How the biaxial strain in the (001) plane changes the volume per atom of BaTiO3 (cubic perovskite)

In this example we search for a value of the biaxial strain in the (001) plane. At that value, the volume per atom of BaTiO3 (cubic perovskite) should be 12.94 Å³, give or take 0.03 Å³. We use PBE in VASP for every run. Keep in mind that only a few settings are available. They are -1.2, 0, +1.2 and +2.4 %.

Our starting point is 0 %. There the calculation gives 13.12 Å³.

The current value is too high. Here the physics helps, since stretching a crystal usually gives it more volume. The next setting is therefore −1.2 %. It gives 12.93 Å³.

We have hit the target within the tolerance. The search is over.